For TiO2 (P4_2/mnm), the minimum direct gap depends on the strain along [001] under uniaxial stress. The search seeks a minimum direct gap of 1.821 eV, within 0.006 eV. The calculations use SIESTA with PBE. Runs can be made at -2, -1, 0, +1 and +2 % only.

The search starts at +2 %. This gives 1.734 eV. A result that is too low at an extreme setting leaves settings on one side only. The search therefore continued with +1 %. This run gave 1.761 eV.

A linear estimate from the last two runs puts the target near -1.2 %. The closest setting is -1 %, which gives 1.819 eV. This is within the tolerance, and the search ended.